Screening crystals that contain calcium by effective hole mass

Using LDA in Quantum ESPRESSO, I calculate the effective hole mass of 10 crystals that contain calcium one at a time until one gives 0.347 mₑ within 0.070 mₑ.

For each candidate, the band gap is available from earlier calculations:

```
candidate  structure  band gap (eV)
CaMg2PN       P4/mmm            0.3
CaHfO3          Pnma            4.6
Ca2TiGeN4        I-4            2.8
CaBe2P2        P-3m1            0.6
Ca2PCl          R-3m            1.1
Ca4P2O        I4/mmm            1.0
CaMg3O8          R-3            3.2
SrCaBrN         P2/m            1.8
Sr3CaO8          R-3            3.0
SrCaC2O6         R-3            4.9
```

My choice was guided by earlier results for crystals that contain calcium. In these, a larger band gap mostly comes with a larger effective hole mass.

Starting with SrCaBrN, I obtain an effective hole mass of 1.865 mₑ.

Since the value is above the target, I choose CaMg2PN, whose band gap is smaller at 0.3 eV. Its result is 0.132 mₑ.

Drawing a straight line through the last two results, I expect the target at a band gap of about 0.5 eV. CaBe2P2, with 0.6 eV, is nearest and gives 0.254 mₑ.

The last two results, joined by a straight line, suggest a band gap of about 0.8 eV. I take Ca4P2O (1.0 eV) as the nearest candidate left and get 0.513 mₑ.

The search ends here with no match. Judging by what I have computed and by the rule I followed, the band gap should lie between 0.6 eV and 1.0 eV. Among the candidates I have not yet tried, none lies there. Of all the crystals I did compute, CaBe2P2 came closest, with 0.254 mₑ.